Calculations with Stillinger-Weber, carried out in LAMMPS 22 Jul 2025, were used to determine the pressure at which the lattice parameter c of Cd4SeS3 (Cm) equals 7.135 Å within 0.010 Å. Results exist for the settings 0, 2, 4 and 6 GPa only. Intermediate settings were not computed.

The run at 0 GPa, the first of the series, gives 7.214 Å.

As pressure usually shortens the lattice parameters, and the value obtained so far was too high, the search continued with 4 GPa. The result was 7.067 Å.

From the last two points, a linear estimate puts the target at roughly 2.1 GPa. The nearest setting is 2 GPa, where the result is 7.137 Å.

This is within the tolerance, and the search ends here.

The runs described above are listed in the table below in the order in which they were carried out.

| pressure (GPa) | c (Å) |
|---|---|
| 0 | 7.214 |
| 4 | 7.067 |
| 2 | 7.137 |